## YZrS2 (R-3m): density against pressure

Question: at which pressure does the density of YZrS2 (R-3m) reach 5.48 g/cm³, within 0.02 g/cm³? We answer this with PBE calculations in VASP 6.6.1. The list of possible settings is fixed: 0, 3, 6, 9 and 12 GPa. Runs at other settings are not possible.

At 0 GPa, the first calculation gives 5.23 g/cm³. So far the result is too low. From physics, pressure raises the density. The next setting is chosen on the side this points to. 3 GPa gives 5.37 g/cm³. A straight line through the last two points hits the target near 5.4 GPa. Running at 6 GPa, the closest setting, gives 5.49 g/cm³. At 6 GPa, the result of 5.49 g/cm³ is close enough to 5.48 g/cm³. We stop here after three runs.